At what pressure does the lattice parameter b of P3N5 (Imm2) reach 12.4343 Å, within 0.0200 Å? Calculations with r2SCAN in VASP answer this. The choice of settings is fixed. Calculations can be done at 0, 4, 8 and 16 GPa, and at no other values.

At 4 GPa, the first run gives 12.7674 Å.

Our value is too high. Because pressure usually shortens the lattice parameters, the search moves toward 8 GPa. That run gives 12.6480 Å.

Next comes a linear estimate. The last two runs point to about 15.2 GPa. At 16 GPa, the closest setting, the result is 12.4374 Å.

Close enough. The target of 12.4343 Å is reached, and the search ends after three runs.